### Target bulk modulus search across crystals that contain tellurium

We search 12 crystals that contain tellurium for one with a bulk modulus of 60 GPa, give or take 1 GPa, running PET-OMAD-S in UPET for one candidate at a time.

For each candidate, the mean nearest-neighbour distance is already known from earlier calculations. The table collects these values.

```
candidate,structure,mean nearest-neighbour distance (Å)
MgZn2TeSe2,P3m1,2.4852
NaTlSb2Te4,C2/m,3.0922
HgTe,P3_121,2.7412
Sn4Pb4TeSe3S4,I4/mmm,2.9615
Zn4TeSe2S,Amm2,2.4046
Cd4Te3Se,Cm,2.7268
Ca4Te3Se,Pm-3m,3.0977
CdCuAgGeTe4,I-4,2.6139
InAgTeSe,P1,2.7798
Zn2Hg2Te3Se,R3m,2.6393
RhTe,wurtzite,2.5272
K8Te3Se,Pm-3m,3.3926
```

Earlier results for crystals that contain tellurium show that those with a larger mean nearest-neighbour distance mostly have a lower bulk modulus. This guides the choice of candidates.

Zn2Hg2Te3Se goes first, with a bulk modulus of 46 GPa.

We need a higher value and turn to Zn4TeSe2S, with a smaller mean nearest-neighbour distance of 2.4046 Å. It returns 60 GPa.

This is the crystal we want, and the search ends.